I wanted to know at which share of Al replaced by Ga the mean nearest-neighbour distance of LiAlO2 (P3m1) reaches 1.78 Å, within 0.01 Å. I answered this with calculations using PBEsol in GPAW. Only the settings 0, 33.3, 66.7 and 100 % are open to calculation here.

The first run, at 66.7 %, gives 1.82 Å.
Since the result is too high and one run cannot show the direction, I ran a second calculation at 100 %. The result is 1.87 Å.
A straight line through the last two runs reaches the target at about 40 %. The nearest setting available is 33.3 %, which gives 1.80 Å.
The linear estimate from the last two runs is about 14 %. I used 0 %, the nearest setting available, and it gives 1.78 Å.
That result lies close enough to the target of 1.78 Å, and the search stops after four runs.